This brief seeks the biaxial strain in the (0001) plane that brings the density of GaInAs2 (P3m1) to 5.499 g/cm³ within 0.010 g/cm³, using GFN1-xTB in tblite. The available settings are limited to -1.6, -0.8, 0, +0.8 and +1.6 %.

Starting at +0.8 % gives 5.444 g/cm³. Because stretching a crystal usually lowers its density, a value that is too low points towards -0.8 %. That setting yields 5.565 g/cm³.

From the last two runs, a linear estimate places the target at roughly +0.07 %. The run at 0 %, the nearest setting, yields 5.504 g/cm³. That meets the target of 5.499 g/cm³ within the tolerance, and the search stops after three runs.